The task: find the volume per atom at which CeO2 (fluorite) has a pressure of −5.1 GPa, to within 0.6 GPa. We compute with r2SCAN in VASP. Only 12.592, 12.994, 13.128, 13.175, 13.564, 13.664, 13.798 and 13.932 Å³ are available as settings for the runs.

The first run, at 13.932 Å³, gives −7.1 GPa. We know that a smaller volume means a higher pressure. With the current value too low, this points to 13.664 Å³, which yields −3.9 GPa. Through the last two results, a straight line hits the target near 13.764 Å³. At 13.798 Å³, the nearest setting we can use, we get −5.5 GPa. The run at 13.798 Å³ gives −5.5 GPa and meets the target.